At what share of Te replaced by Se does Bi3SbTe4S2 (Cm) arrive at a volume per atom of 29.759 Å³, give or take 0.200 Å³? The search below answers this with optB88-vdW calculations in CP2K. Because runs can only be performed at 0, 25, 50, 75 and 100 %, the question comes down to choosing among these settings.

The search begins at 100 %, where the result is 28.731 Å³. The search began at the edge of the range, where the result turned out too low. That narrowed the options to settings on one side only, and the following run, with 50 %, gives 31.122 Å³. Fitting a straight line to the last two points puts the target near 79 %. At 75 %, the nearest setting available, the result is 29.808 Å³. The result sits close enough to the target to count as a hit, and the search finishes after three runs.